We want to find the pressure at which the mean nearest-neighbour distance of BaClF (P4/nmm) comes to 2.7579 Å, to within 0.0050 Å, using PET-OMAD-S calculations in UPET 0.3.1. The available settings are 0, 1.5, 3 and 6 GPa, and any answer must come from this list.

At 6 GPa, the starting point, the result is 2.7202 Å.
Our current value was too low. Physics helps here: pressure usually brings the atoms closer together. That fixes the side of the next setting, 3 GPa, and the run there gave 2.7600 Å.
This lies close enough to the target value of 2.7579 Å, so no further runs are needed.
Interpolated between the calculated points, the value 2.7579 Å is reached at roughly 3.16 GPa.